Among 11 crystals of space group I4/mmm, we search for a mean nearest-neighbour distance of 2.4581 Å, with a tolerance of 0.0300 Å. The mean nearest-neighbour distance is calculated for one candidate after another, with rMS-RPBEl in VASP. For each candidate, the mean atomic mass is known in advance. The values are listed here.

<table>
<tr><th>candidate</th><th>mean atomic mass (u)</th></tr>
<tr><td>Pt2Si</td><td>139.4</td></tr>
<tr><td>Ba2SiO4</td><td>52.4</td></tr>
<tr><td>Ca2SiO4</td><td>24.6</td></tr>
<tr><td>MoSi2</td><td>50.7</td></tr>
<tr><td>TiSi2</td><td>34.7</td></tr>
<tr><td>Pt3W</td><td>192.3</td></tr>
<tr><td>Sr2SiO4</td><td>38.2</td></tr>
<tr><td>PtRh3</td><td>126.0</td></tr>
<tr><td>Pt3Mo</td><td>170.3</td></tr>
<tr><td>Ag3Pt</td><td>129.7</td></tr>
<tr><td>FeN</td><td>34.9</td></tr>
</table>

Among crystals of space group I4/mmm, a higher mean atomic mass mostly goes with a larger mean nearest-neighbour distance. This is known from earlier results. It guided my choice.

First we calculate Pt3W. It gives 2.7392 Å. The value is too high, so the next crystal needs a lower mean atomic mass. We try Pt2Si (139.4 u) and get 2.4647 Å. It meets the target within the tolerance. The search needed two runs to find this crystal.